GPAW calculations with PBE guide the search. The target is a mean nearest-neighbour distance of 2.622 Å for CuTe (single layer), within 0.002 Å. We vary the biaxial strain in its plane. The runs exist for 0, +1.5, +3 and +4.5 %, and for no other settings.

We start at +4.5 %. The result is 2.651 Å.

Here stretching a crystal usually moves its atoms apart. Our result is too high, so +1.5 % is the sensible next step. It yields 2.623 Å.

This is close enough. We end the search here.